# Tuning the minimum direct gap of LiAlO2 (R-3m) through the thickness of a film with (11-20) faces

The aim of this part of the work was to locate the thickness of a film with (11-20) faces for which the minimum direct gap of LiAlO2 (R-3m) equals 3.619 eV within a tolerance of 0.006 eV. The calculations were carried out with PBEsol in VASP 6.6.1. Since runs are possible only at 5.6, 8.4, 11.2 and 14 Å, the answer is restricted to these values.

The search started from 8.4 Å, which gives a value of 3.571 eV. With the value below the target and only one run available, we probed the dependence with a calculation at 14 Å, which gives 3.632 eV. The target therefore lies between the results at 8.4 Å and 14 Å, so the next calculation was made at 11.2 Å, between the two. It gives 3.618 eV. This value lies within the tolerance, so the search was complete after three runs.